## Target minimum optical phonon frequency: a search across crystals of space group P3m1

To find which of 11 crystals of space group P3m1 has a minimum optical phonon frequency of 70 cm⁻¹ within 3 cm⁻¹, I calculated the candidates one by one with PET-OMat-S in UPET 0.3.1.

From earlier calculations, I have the following values of bulk modulus for the candidates.

| candidate | bulk modulus (GPa) |
|---|---|
| Zn8Te3SeS4 | 53.9 |
| BeCdHgSe3 | 48.9 |
| Cd2AsCl | 23.9 |
| TaNbCrN3 | 266.8 |
| ZrNb4AlN6 | 263.4 |
| Al3In3As5P | 58.0 |
| HfMo2CN2 | 279.0 |
| CoRh | 205.5 |
| InCo2Cu | 116.1 |
| Mg3Zn2CdSe6 | 47.2 |
| TaNbC | 219.8 |

In earlier results for crystals of space group P3m1, the ones whose bulk modulus is higher mostly have a minimum optical phonon frequency that is higher. This trend, which I apply only within crystals of space group P3m1, guided the choice.

1. The minimum optical phonon frequency of CoRh, the first candidate, is 90 cm⁻¹.
2. To bring the result down, I turned to InCo2Cu, which has a lower bulk modulus of 116.1 GPa. Its result is 71 cm⁻¹.

This crystal is therefore the one I was looking for.